## Screening films that contain nitrogen for a chosen band gap

Out of 13 films that contain nitrogen, we want the one with a band gap of 0.739 eV, within 0.070 eV. Candidates are calculated in turn with r2SCAN+D3(BJ), using the unnamed plane-wave code. We already have the mean nearest-neighbour distance for all candidates from earlier calculations. Here they are.

| candidate | crystal structure | film | mean nearest-neighbour distance (Å) |
|---|---|---|---|
| Sr2N(11-20) | R-3m | 3.8 Å | 2.35 |
| SiGeSnN4(010) | P2_1/m | 7.8 Å | 1.77 |
| Al2InAsN2(11-20) | P3m1 | 5.2 Å | 1.98 |
| Si6As2N4O3(010) | – | 8 Å, As at the surface | 1.71 |
| ScAl2InN4(11-20) | P3m1 | 6.6 Å | 1.91 |
| Mg3N2(11-20) | R-3c | 8.1 Å | 2.03 |
| WMoN2(10-10) | P-3m1 | 9.8 Å | 2.11 |
| Sc4AlGaN6(010) | C2/m | 13.8 Å | 2.10 |
| AlN(11-20) | P6_3/mmc | 9.9 Å | 1.88 |
| NaScZn4N4(100) | P2/m | 5.8 Å | 2.05 |
| NbN(11-20) | NiAs type | 7.5 Å | 2.10 |
| ScInN2(10-10) | R-3m | 4.7 Å | 2.10 |
| ScGa2N3(110) | – | 10 Å, Sc at the surface | 1.95 |

Earlier results for films that contain nitrogen show that those with a larger mean nearest-neighbour distance mostly have a smaller band gap. We use this to choose the next candidate. Starting with Sr2N(11-20), we get 0.000 eV. Since that is too low, we choose WMoN2(10-10), with a smaller mean nearest-neighbour distance of 2.11 Å, and obtain 0.000 eV. Too low. We move to a smaller mean nearest-neighbour distance and take ScGa2N3(110), with 1.95 Å, which gives 1.458 eV. From the last two results, a straight line gives a mean nearest-neighbour distance of about 2.03 Å. Closest among the rest is Mg3N2(11-20) at 2.03 Å, which gives 0.751 eV. So this crystal is the one we were looking for.